## Which biaxial strain in the (11-20) plane gives Cd5HgTe3S3 (P3m1) the mean nearest-neighbour distance we want

Here's the question. At what biaxial strain in the (11-20) plane does the mean nearest-neighbour distance of Cd5HgTe3S3 (P3m1) reach 2.6562 Å, within 0.0010 Å? We answer it with PBE calculations in VASP. Runs are possible at -1, 0, +1 and +2 %. That's the full list.

Let's begin at 0 %. We get 2.6491 Å. The last value was too low. We know stretching a crystal usually moves its atoms apart. That tells us the side to search. +2 % is next, and it gives 2.6650 Å. The straight line through the last two results reaches the target near +0.9 %. So next is +1 %, the closest we have. That gives 2.6562 Å. That is within the tolerance. We stop here.